**Finding the share of K replaced by Cs that gives KCl (rock salt) the wanted density**

The question here is at which share of K replaced by Cs the density of KCl (rock salt) reaches 2.773 g/cm³, within 0.060 g/cm³. Calculations with PBE in SIESTA 5.4.2 are used to answer it. The available settings are limited to 0, 25, 50, 75 and 100 %, and no runs are possible between or beyond them.

At 50 %, the first calculation gives 2.593 g/cm³. Since the result is too low and the direction is not known from a single run, we try 75 %. This gives 2.912 g/cm³. Between 50 % and 75 %, two adjacent settings, the result passes through 2.773 g/cm³, yet neither setting lands within the tolerance. The closest result is 2.912 g/cm³, from 75 %. A linear estimate places 2.773 g/cm³ at roughly 64 %.